### Matching a wanted phonon-limited hole mobility at 300 K within a set of crystals that contain boron

Which of 8 crystals that contain boron has a phonon-limited hole mobility at 300 K of 522.7 cm²/(V s), within 100.0 cm²/(V s)? The phonon-limited hole mobility at 300 K is calculated for one candidate at a time, with PBEsol in Quantum ESPRESSO. Mobilities combine HSE06 bands (VASP) with GGA electron–phonon couplings (Quantum ESPRESSO).

The table below shows the effective hole mass for each candidate. The values come from earlier calculations.

| candidate | hole mass (mₑ) |
|---|---|
| AlBAs2 (P-4m2) | 0.22 |
| BP (zinc blende) | 0.28 |
| B3SbAs2 (P3m1) | 0.24 |
| AlB2PN2 (P3m1) | 0.37 |
| GaBPN (P3m1) | 0.39 |
| B2PN (P-4m2) | 0.30 |
| B2SbAs (R3m) | 0.22 |
| AlBPN (P3m1) | 0.39 |

Among crystals that contain boron, a larger effective hole mass mostly goes with a lower phonon-limited hole mobility at 300 K. This follows from earlier results and guides the search. We start with AlBPN, which gives 185.0 cm²/(V s). Too low. A crystal with a smaller effective hole mass is next. B2PN has 0.30 mₑ and gives 238.8 cm²/(V s). Since the value is too low, we move to a smaller effective hole mass. The candidate is BP (0.28 mₑ), which gives 1015.5 cm²/(V s). The screening stops here with no hit. By the guiding rule and the data so far, the effective hole mass of the wanted crystal should lie between 0.28 mₑ and 0.30 mₑ. Among the untried candidates, none has an effective hole mass in this window. The closest value came from B2PN: 238.8 cm²/(V s).